Goal: find the biaxial strain in the (100) plane at which the density of Al2GaIn2P5 (Cm) reaches 3.76 g/cm³, within 0.01 g/cm³. Calculations with PBEsol in VASP 6.6.1. Only 0, +0.75, +1.5 and +2.25 % are open for calculation.

At 0 % the result is 3.80 g/cm³. Current result: too high. Because stretching a crystal usually lowers its density, +1.5 % is the setting to try next. The run gives 3.73 g/cm³. Straight-line estimate: +0.86 %. Next run at +0.75 %, the nearest available, returns 3.76 g/cm³. The target is met within tolerance after three runs. No further runs.